The task is to find which of 12 sheets that contain tin has a work function of 5.175 eV, within 0.030 eV. Single-candidate runs with PBE in GPAW are used. Table: mean nearest-neighbour distance of the candidates, from earlier calculations.

```
candidate   mean nearest-neighbour distance (Å)
SnTe2                                     2.971
VSnSe2S2                                  2.487
TaSnSe2S2                                 2.568
Sn4Te7S                                   2.895
ZrHfSn2Se8                                2.705
ZrSnBi2Br2                                2.918
NbSnTe4                                   2.838
ZrHf2SnSe8                                2.699
VSnSe3S                                   2.484
NbSnSe2S2                                 2.569
ZrTaSnSe6                                 2.643
ZrTiSn2S8                                 2.525
```

Among sheets that contain tin, a larger mean nearest-neighbour distance mostly goes with a smaller work function, according to earlier results. The choice of the next candidate follows this trend.

Starting with ZrHfSn2Se8 gives 5.854 eV. Above target, so the next choice is SnTe2, with a larger mean nearest-neighbour distance of 2.971 Å. It yields 5.167 eV. With a deviation from 5.175 eV inside the tolerance, this crystal is the one sought.